A screen of crystals of three elements for a given band gap

The question here is which of the 8 crystals of three elements comes to a band gap of 2.1 eV, to within 0.1 eV. Calculations are done one candidate at a time, with PBEsol in Quantum ESPRESSO.

The candidates and their previously known mean atomic mass are listed here.

\begin{tabular}{lrr}
\hline
candidate & structure & mean atomic mass (u) \\
\hline
VGe2Sb & R3m & 79.49 \\
Al3InN4 & P6\_3mc & 31.47 \\
Co2NiB & Pnma & 46.84 \\
Ta2VSi6 & C222 & 64.59 \\
Al2InN3 & Cc & 35.13 \\
NaLiO & half-Heusler & 15.31 \\
Ga5As3N2 & C2 & 60.14 \\
Sc4AsP3 & Pm-3m & 43.46 \\
\hline
\end{tabular}

The choice was guided by earlier results for crystals of three elements: where the mean atomic mass is higher, the band gap is mostly smaller. Sc4AsP3 is calculated first and gives 0.0 eV. To bring the value up, a candidate with a lower mean atomic mass is needed. NaLiO, whose mean atomic mass is 15.31 u, gives 3.0 eV. To bring the value down, a candidate with a higher mean atomic mass is needed. Al3InN4, whose mean atomic mass is 31.47 u, gives 2.6 eV. Too high. Moving to a higher mean atomic mass, the search takes Al2InN3, at 35.13 u, which returns 2.0 eV. As this is close enough to the target of 2.1 eV, no further crystals were examined.